**Dependence of the lattice parameter a of Ge4Sn (C2/m) on share of Ge replaced by P**

The question addressed here is at which share of Ge replaced by P the lattice parameter a of Ge4Sn (C2/m) comes to 13.69 Å within 0.01 Å. Calculations with PBE in CP2K 2026.2 provide the answer. Calculations are available only at the settings 0, 4.17, 6.25 and 12.5 %.

Starting at 6.25 %, the calculation returns 13.91 Å.

The result lies above the target. Since one run alone does not indicate the direction, a second run follows at 12.5 %, giving 13.69 Å.

This value lies within the tolerance of the target, so the search stops here.